Finding the share of Se replaced by Te at which In3Se2S (single layer) reached a chosen lattice parameter b

The task was to find the share of Se replaced by Te that brought the lattice parameter b of In3Se2S (single layer) to 21.754 Å, within 0.060 Å. Each run was a PBE calculation done in VASP. We restricted ourselves to 0, 25, 50, 75 and 100 %, because no calculations could be carried out at any other setting.

Our first run was at 50 %. It gave 21.364 Å. The result was too low. With only one point we could not know which way to go, so a second run at 75 % followed. It gave 21.620 Å. We had moved the right way but not far enough. The next run, further on at 100 %, gave 21.939 Å. Neither 75 % nor 100 % gave a result within the tolerance, although the target of 21.754 Å fell between them, and no setting lay between these two. The best we could do was 75 %, at 21.620 Å. Drawing a straight line between the two results, we estimated that the target would be reached at about 86 %.

The runs described so far are gathered in the following table, in the order in which they were done.

```
share replaced (%),b (Å)
50,21.364
75,21.620
100,21.939
```